Goal: find among 12 crystals of two elements a crystal whose static permittivity is 10.7, within 0.3. Each candidate was calculated separately with r2SCAN+D4 in the unnamed plane-wave code. Values of band gap for all candidates were available from earlier calculations:

| candidate | structure | band gap (eV) |
|---|---|---|
| InSe | Pnnm | 1.06 |
| Ga2O3 | C2/m | 3.10 |
| AcBr3 | P6_3/m | 4.60 |
| RbCl | rock salt | 5.59 |
| KCl | rock salt | 5.87 |
| CaCl2 | Pnnm | 6.06 |
| AcCl3 | P6_3/m | 5.61 |
| ZnF2 | P4_2/mnm | 4.28 |
| Li2O | antifluorite | 5.78 |
| GaSe | Pnnm | 1.61 |
| Si3N4 | P31c | 5.35 |
| Si3N4 | Fd-3m | 4.06 |

We used a trend from earlier results for crystals of two elements: those with a larger band gap mostly have a lower static permittivity.

1. A first calculation for AcCl3 gave 7.7.
2. The value was below the target. We moved to a smaller band gap and took ZnF2 (4.28 eV), which gave 7.5.
3. This went the wrong way for ZnF2, contrary to the rule of thumb. Clearly the band gap did not account for everything, and the search continued. Since the result was too low, we chose Ga2O3, with a smaller band gap (3.10 eV). Its result was 10.9.

This crystal met 10.7, which ended the search after three runs.